This section searches 11 crystals that contain germanium for a density of 4.53 g/cm³ within 0.30 g/cm³, calculating one candidate at a time with SevenNet-l3i5 in SevenNet. The mean atomic mass of each candidate is already known and is listed in the following table.

```
candidate      structure  mean atomic mass (u)
YGe                 Cmcm                    81
Mn2Ni4HgGe          R-3m                    77
NiPt3Si3Ge            Pm                   100
Hf2GeO6               C2                    58
Si7Ge4SnC4          P3m1                    41
TiTaSi3Ge             C2                    64
InNi2Au2Pd2Ge       P3m1                   114
Si4GeSnO12            C2                    28
PdGe                Pnma                    90
Co2NiSiGe          P-6m2                    55
GeAs2Te2S2          Imm2                    77
```

For crystals that contain germanium, previous calculations indicate that the density is mostly higher where the mean atomic mass is higher. The candidates are selected on this basis.

The first calculation, for NiPt3Si3Ge, yields a density of 11.10 g/cm³. Since the value is too high, the search moves to a lower mean atomic mass and takes Si7Ge4SnC4 (41 u), which yields 4.20 g/cm³. Since the value is too low, the search moves to a higher mean atomic mass and takes Hf2GeO6 (58 u), which yields 4.63 g/cm³. Since this crystal matches the target of 4.53 g/cm³, the search concludes with it.